This search looked for the pressure that brought the density of Si5Ge4Sn (R3m) to 3.966 g/cm³, with a tolerance of 0.010 g/cm³, using LAK in VASP 6.6.1. Calculations could be carried out only at 0, 1, 2 and 4 GPa.

At 4 GPa, the first run gave 4.111 g/cm³. The current value was too high, and pressure raises the density. Accordingly, 2 GPa was chosen as the next setting. Its run gave 4.018 g/cm³.

A straight line through the last two runs reached the target at about 0.9 GPa. The nearest setting available was 1 GPa, which gave 3.968 g/cm³. With the result within the tolerance around the target of 3.966 g/cm³, the search was complete after three runs.